A screen of crystals that contain tungsten for a chosen volume per atom

Among 10 crystals that contain tungsten, one with a volume per atom of 22.18 Å³, within 0.20 Å³, was searched for by calculating candidates one by one with r2SCAN+D3(BJ) in VASP. Known values of the mean atomic mass for all candidates are given in the following table.

\begin{tabular}{lrr}
\hline
candidate & structure & mean atomic mass (u) \\
\hline
ReW3Te4S4 & Pm & 114.70 \\
W4Te7Se & Pm & 142.29 \\
TaW3SeS7 & P3m1 & 86.32 \\
VW2MoS8 & Pmm2 & 64.25 \\
W2TeS3 & C2/m & 98.58 \\
W2Se3S & Pm & 106.11 \\
TaWS4 & P-3m1 & 82.17 \\
ReW2S6 & Cm & 82.92 \\
HfWS4 & P-3m1 & 81.76 \\
TiWSeS3 & P3m1 & 67.81 \\
\hline
\end{tabular}

Earlier results for crystals that contain tungsten show that those with a higher mean atomic mass mostly have a larger volume per atom, and this trend guided the choice of candidates. For HfWS4, the first candidate, the calculated volume per atom is 19.83 Å³. The result falls short of the target. Moving to a higher mean atomic mass, we calculated W2Se3S (106.11 u) and obtained 19.96 Å³. With the value below the target, we turned to ReW3Te4S4, whose mean atomic mass is higher at 114.70 u, giving 22.22 Å³. No other candidates were needed, because this crystal meets the target of 22.18 Å³ within the tolerance.